This search determines the strain along [11-20] under uniaxial stress that brings the minimum direct gap of ScAl2InO6 (P-3m1) to 3.09 eV, within 0.01 eV. Calculations use PBEsol and are performed in VASP 6.6.1. Runs are available only at the following settings: -2, -1, 0, +1 and +2 %.

First run: setting +2 %, result 3.04 eV. Run 1 was made at an extreme setting, and its result was too low. The search therefore continues on one side only, with 0 %. Result: 3.09 eV. This value lies within the tolerance around the target of 3.09 eV, so the search stops here.